Selecting from crystals of four elements by bulk modulus

Task: among 8 crystals of four elements, find one whose bulk modulus is 70 GPa, within 3 GPa. Candidates are computed one after another. We use PET-MAD-S 1.6 in UPET. The volumes per atom below are taken from earlier calculations, one per candidate.

\begin{tabular}{lrr}
\hline
candidate & structure & volume per atom (Å³) \\
\hline
La2TaNbS8 & C2 & 23.57 \\
Cu3AgSb4S8 & Pm & 21.66 \\
GaAgB4C4 & P2/m & 10.24 \\
LaMg2Te3F & P-6m2 & 25.54 \\
NaCaLaI6 & P312 & 42.10 \\
SrZrZn6Ge3 & P-6 & 17.91 \\
VWSi3Ge & Cm & 13.34 \\
AlGa2Sb2P & P3m1 & 26.15 \\
\hline
\end{tabular}

The choice rests on earlier results for crystals of four elements. There, a larger volume per atom mostly comes with a lower bulk modulus. SrZrZn6Ge3 is calculated first. Its bulk modulus is 81 GPa. Too high. The next candidate needs a larger volume per atom. We take La2TaNbS8, at 23.57 Å³. The result is 69 GPa. That is the crystal we wanted. The search took two runs.